The aim is to find, among 11 crystals of space group R-3m, one with a maximum zone-centre phonon frequency without LO shift of 136.2 cm⁻¹ (tolerance 20.0 cm⁻¹). Each candidate is calculated in turn with MACE-MPA-0 in MACE.

The table lists the bulk modulus of each candidate, taken from earlier calculations.

| candidate | bulk modulus (GPa) |
|---|---|
| Ga3InCd2O8 | 138.6 |
| SiGe | 78.5 |
| LuCuO2 | 129.8 |
| Ti2Co3Ag | 153.5 |
| Co2Au3 | 151.2 |
| TiTaNb2N4 | 314.4 |
| La2AgAu4Sn | 69.2 |
| TaCrC2 | 279.4 |
| Ag2ICl | 35.3 |
| Al2FeCo4Mo | 229.3 |
| Hf3Ta5C8 | 349.3 |

Following earlier results for crystals of space group R-3m, in which a higher bulk modulus mostly came with a higher maximum zone-centre phonon frequency without LO shift, the choice is made accordingly.

The search begins with SiGe, at 401.3 cm⁻¹. Since the value is too high, we pick Ag2ICl with its lower bulk modulus (35.3 GPa) and obtain 143.3 cm⁻¹. The result is within tolerance, so this is the crystal sought, and the search ends after two runs.